Among 8 crystals of space group Pa-3, we look for a minimum direct gap of 0.59 eV, give or take 0.10 eV. The candidates are calculated one after another using PBEsol in the unnamed code. The table below lists the volume per atom for every candidate, taken from earlier calculations.

| candidate | volume per atom (Å³) |
|---|---|
| SiO2 | 7.353 |
| HfO2 | 11.365 |
| PtP2 | 15.393 |
| PtN2 | 9.209 |
| AlHO2 | 6.763 |
| MgH2 | 9.113 |
| RuSe2 | 17.263 |
| PtAs2 | 17.824 |

In earlier results for crystals of space group Pa-3, volume per atom and minimum direct gap mostly move in opposite directions: a larger volume per atom tends to mean a smaller minimum direct gap. Our first calculation is for PtN2, and it gives a minimum direct gap of 1.84 eV. We need to come down, so we try a larger volume per atom: HfO2 at 11.365 Å³, which gives 4.39 eV. Against expectation, HfO2 ends up further from the target. The volume per atom is only part of the picture, and the search continues. Since the result is above the target, we pick a crystal with a larger volume per atom, namely RuSe2 (17.263 Å³). It gives 0.55 eV. That meets the target of 0.59 eV, and this crystal is the one we were after.